## Searching among sheets that contain selenium for a target electron affinity

Calculations with rSCAN in GPAW are used, one candidate at a time, to find which of 11 sheets that contain selenium has an electron affinity of 4.8 eV to within 0.1 eV. Relaxed structures were taken from a prior step with PBE+D3(BJ). Earlier calculations give the band gap of each candidate, as listed below.

| candidate | form | band gap (eV) |
|---|---|---|
| ZrTeSe | 2 layers | 0.504 |
| BiSbTeSe2 | 2 layers | 0.750 |
| MoSe2 | 4 layers | 0.956 |
| PtSnSe4 | 2 layers | 0.736 |
| ZrHf3Se4S4 | single layer | 0.912 |
| MoSeS | 2 layers | 1.323 |
| InSe | 2 layers | 1.392 |
| Bi2Se3 | single layer | 1.235 |
| ZrSeS | 4 layers | 0.764 |
| WSe2 | 2 layers | 1.394 |
| Cu2WSe2S2 | 2 layers | 1.415 |

Earlier results for sheets that contain selenium show that those with a larger band gap mostly have a smaller electron affinity. This guides the choice among the candidates.

The first candidate is ZrHf3Se4S4, with an electron affinity of 5.2 eV. Since the value is too high, a crystal with a larger band gap is chosen next. This is Bi2Se3, with 1.235 eV, and it gives 5.0 eV. The result is too high, so the next candidate should have a larger band gap: InSe, at 1.392 eV, which gives 4.6 eV. Drawing a straight line through the last two results places the target near a band gap of 1.313 eV. The closest remaining candidate is MoSeS, with 1.323 eV, which yields 4.7 eV. With this result inside the tolerance, the search among crystals ends after four runs.